Which of 10 crystals of two elements has a band gap of 3.957 eV, to within 0.300 eV? We calculate the band gap for one candidate at a time, using HSE06@PBE in GPAW. Note for beginners: the structures were not relaxed with the same method. That step was done beforehand with r2SCAN. We can make use of the mean atomic mass, which is known for every candidate and given in this table.

```
candidate  structure  mean atomic mass (u)
SiO2          P6_422                  20.0
Ta2O5           Pmm2                  63.1
Cs2S3         Cmc2_1                  72.4
Si7Sn          P-43m                  39.4
Si2Sn           P3m1                  58.3
Si7Sn          I-42m                  39.4
Si7Ge          I-42m                  33.7
WSe3          P4/ncc                 105.2
CaCl2           Pnnm                  37.0
P3N5            Imm2                  20.4
```

Among crystals of two elements, a higher mean atomic mass has mostly gone with a smaller band gap in earlier results, and this helps us decide what to try next.

Our first calculation is for CaCl2, and it gives 7.140 eV.

That is too high, so we pick a crystal with a higher mean atomic mass: Cs2S3, whose mean atomic mass is 72.4 u. It gives 2.405 eV.

Using a linear estimate from the last two results, the target should lie at a mean atomic mass of about 60.8 u. The nearest candidate left is Ta2O5, at 63.1 u, which gives 3.850 eV.

The result is near enough to 3.957 eV, and this crystal is the one we wanted.